The question here is at which strain along [0001] under uniaxial stress the minimum direct gap of InGaZnO4 (R3m) reaches 1.413 eV, within 0.007 eV. We answer it with optB88-vdW calculations in CP2K. Before these calculations, the crystal structures had been relaxed with LDA. You can choose from -4.5, -3, -1.5 and 0 %. Other settings cannot be run.

We start at 0 % and get 1.359 eV.
With the first run at the end of the range already too low, every remaining candidate lies on one side. The workflow picks −3 % and obtains 1.457 eV.
From the last two runs, a linear estimate lands at about −1.7 %. The closest setting we have is −1.5 %. There the value is 1.410 eV.
This meets the target within the tolerance. The search took three runs in total.